Looking for the thickness of a film with (001) faces that puts the work function of Au2Pd (Cmcm) at 5.647 eV to within 0.005 eV, using LDA calculations in SIESTA 5.4.2. All geometries had been relaxed with PBE before this step. The available settings are limited to 4.1, 6.2, 8.2 and 10.3 Å, and the answer must be sought among these.

First run at 6.2 Å: 5.569 eV. Below target. A second run at 10.3 Å should show the direction. It gives 5.541 eV. The last step went the wrong way, so next is 4.1 Å, on the other side. It gives 5.649 eV. That matches 5.647 eV within the tolerance. Search finished.